# Adjusting the pressure until Al6CuRu2 (C2/m) has the wanted lattice parameter a

The question is at which pressure the lattice parameter a of Al6CuRu2 (C2/m) reaches 8.8889 Å, within 0.0080 Å. I answer it with optB88-vdW calculations in CP2K. Keep in mind that the setup allows 0, 2.5, 5 and 10 GPa and nothing else.

I start at 0 GPa and get 8.9352 Å. So far the value comes out too high. I choose 5 GPa next because pressure usually shortens the lattice parameters, and it gives 8.8521 Å. A straight line through the last two runs reaches the target at about 2.8 GPa. The nearest setting available is 2.5 GPa, and it gives 8.8915 Å. That is within the tolerance, and the search stops here.